There are 10 crystals of four elements to choose from. The target is a formation energy of -0.80 eV/atom, with a tolerance of 0.10 eV/atom. The candidates are calculated one after another with MACE-MPA-0 in MACE.

Earlier calculations provide the mean nearest-neighbour distance of all candidates. These values are listed below.

```json
[
  {"candidate": "Mg2Zn3Se4S", "structure": "R3m", "mean nearest-neighbour distance (Å)": 2.47},
  {"candidate": "Zr2HfCN2", "structure": "I4mm", "mean nearest-neighbour distance (Å)": 2.27},
  {"candidate": "Al4As3PO16", "structure": "I-4", "mean nearest-neighbour distance (Å)": 1.68},
  {"candidate": "KYHf2O6", "structure": "Fm-3m", "mean nearest-neighbour distance (Å)": 2.22},
  {"candidate": "Zr2TiGeO8", "structure": "Cmm2", "mean nearest-neighbour distance (Å)": 1.97},
  {"candidate": "Mg2Co3Pt3C2", "structure": "P-4m2", "mean nearest-neighbour distance (Å)": 2.12},
  {"candidate": "Mg2GeTe2O2", "structure": "Cm", "mean nearest-neighbour distance (Å)": 2.12},
  {"candidate": "SrAl2GaAs", "structure": "P3m1", "mean nearest-neighbour distance (Å)": 2.68},
  {"candidate": "Al4GaIn3O12", "structure": "R3", "mean nearest-neighbour distance (Å)": 1.94},
  {"candidate": "Al4NiRhMo2", "structure": "R-3m", "mean nearest-neighbour distance (Å)": 2.58}
]
```

The choice of candidate follows earlier results. For crystals of four elements, the mean nearest-neighbour distance and the formation energy mostly rise together.

For the first run, I chose Al4NiRhMo2. Its calculated formation energy is -0.32 eV/atom.

This result is too high. So the next candidate should have a smaller mean nearest-neighbour distance. I chose Zr2HfCN2, with a mean nearest-neighbour distance of 2.27 Å. It gives -1.55 eV/atom.

The last two results define a straight line. On this line, the target lies at a mean nearest-neighbour distance of about 2.46 Å. The next candidate is Mg2Zn3Se4S, with 2.47 Å. It gives -0.96 eV/atom.

After three runs, no matching crystal was found. The search rule and the earlier results set the expected mean nearest-neighbour distance between 2.47 Å and 2.58 Å. However, no untried candidate has a mean nearest-neighbour distance in this interval. The nearest result belongs to Mg2Zn3Se4S, with a value of -0.96 eV/atom.